Which of 10 crystals that contain selenium has an effective hole mass of 0.36 mₑ, within 0.02 mₑ? Each candidate is calculated in turn. The calculations use AM05 in VASP 6.6.1. The geometries were not relaxed in these runs. They had been relaxed with PBE before.

The table below shows the band gap for each candidate. These values come from earlier calculations.

```
candidate          band gap (eV)
Zn6SeS5 (P3m1)              1.48
Li2GeSeS2 (Cc)              1.93
Ge5SnTe4Se2 (Cm)            0.41
Mg6SeS5 (P3m1)              2.70
GaAgSeS (Pc)                0.42
Cd6SeS5 (P3m1)              0.70
LiYTeSe (P3m1)              0.99
Na3SbSe2S2 (Fmm2)           1.36
GaAgSeS (C2)                0.48
Hf4SeS7 (R3m)               0.50
```

Earlier results for crystals that contain selenium show a trend. Those with a larger band gap mostly have a larger effective hole mass. This guides the choice. The rule applies only to crystals that contain selenium. The opening candidate is Zn6SeS5, with a result of 0.42 mₑ. This lies above the target. The search moves to a smaller band gap. The candidate is Na3SbSe2S2 (1.36 eV), and it gives 0.84 mₑ. The value for Na3SbSe2S2 lies further off than before. Other things besides the band gap matter. The search proceeds. As the result is too high, GaAgSeS (Pc) is taken next, its band gap of 0.42 eV being smaller. The calculation gives 0.20 mₑ. Drawn straight through the last two results, the line meets the target near 0.66 eV in band gap. Cd6SeS5 comes nearest of the rest, at 0.70 eV. The value is 0.36 mₑ. That is the crystal looked for. No further candidates are needed.